The following question is considered: which of 9 crystals that contain nitrogen has an effective hole mass of 0.475 mₑ, within 0.030 mₑ? The effective hole mass is obtained with PBEsol in VASP, one candidate after another.

From earlier calculations, the band gap is known for each of the candidates. The table below gives these values.

| candidate | band gap (eV) |
|---|---|
| B4AsN3 (P-43m) | 0.406 |
| ZnSiN2 (Pna2_1) | 3.397 |
| Y2ScAl2N5 (R3m) | 2.156 |
| TaNO (C2/m) | 2.189 |
| Si3N4 (P6_3/m) | 4.177 |
| Sc2Al3GaN6 (C2/m) | 1.631 |
| YSc3In2N6 (Pmmm) | 0.630 |
| YAl2In2N5 (I-4m2) | 0.903 |
| Al2GaP2N (Cm) | 0.382 |

Among crystals that contain nitrogen, earlier results indicate that the effective hole mass is mostly larger where the band gap is larger. The candidates are selected with this in mind. The calculation is first performed for Si3N4, yielding an effective hole mass of 0.999 mₑ. To lower the result, a crystal with a smaller band gap is required, and ZnSiN2, with 3.397 eV, is selected. It gives 1.176 mₑ. The result for ZnSiN2 moved away from the target, contrary to the rule of thumb, so the band gap evidently does not account for everything. The search is continued. Since the value exceeds the target, a candidate with a smaller band gap is chosen, namely Sc2Al3GaN6 (1.631 eV). The calculation yields 0.513 mₑ. This result is too high, so a crystal with a smaller band gap is taken next: YSc3In2N6, with a band gap of 0.630 eV. It gives 0.494 mₑ. Since this value lies within the tolerance, the crystal is identified as the one that was sought, four runs having been made in all.